### Which shear strain between [100] and [001] gives Sr4Sb2O (I4/mmm) the wanted band gap

To find the shear strain between [100] and [001] at which the band gap of Sr4Sb2O (I4/mmm) is 0.838 eV, within 0.006 eV, I ran a series of calculations with PBEsol in VASP. Runs are possible only at 0, +2.25, +4.5 and +6.75 %, so that is the set of settings to choose from.

To begin with I tried +6.75 %, which gave 0.747 eV.

Because the run at the end of the range already gave too low a value, the remaining candidates all lay on one side of it. Of those, +2.25 % was next, and it gave 0.838 eV.

Since this lies within the tolerance, the search was complete after two runs.